### Which of the crystals that contain aluminium has the wanted density

We seek, among 12 crystals that contain aluminium, a crystal whose density is 3.67 g/cm³, to within 0.10 g/cm³. Candidates are calculated one after another with r2SCAN in the unnamed plane-wave code.

For each candidate, the mean atomic mass is known in advance, as listed below.

```
candidate   structure  mean atomic mass (u)
AlNi             Cmmm                 42.84
Sr2MgAl3     P6_3/mmc                 46.75
AlCu        rock salt                 45.26
V2AlC        P6_3/mmc                 35.22
Al3Cu      Cu3Au type                 36.12
Al3Ir      Cu3Au type                 68.29
AlN                Cm                 20.49
Al2O3           P-3m1                 20.39
Al2GaP3          P3m1                 36.10
Al2Cu          I4/mcm                 39.17
Ti3Al5         P4/mmm                 34.81
AlH2O2          P-3m1                 12.20
```

In earlier results for crystals that contain aluminium, the mean atomic mass and the density mostly rise together, so a higher mean atomic mass points to a higher density. This rule informs the choice. A first calculation for AlCu gives a density of 4.82 g/cm³. Since the value is too high, the next candidate should have a lower mean atomic mass. For Ti3Al5 (34.81 u), the result is 3.66 g/cm³. This lies within the tolerance. This crystal is the one that was sought.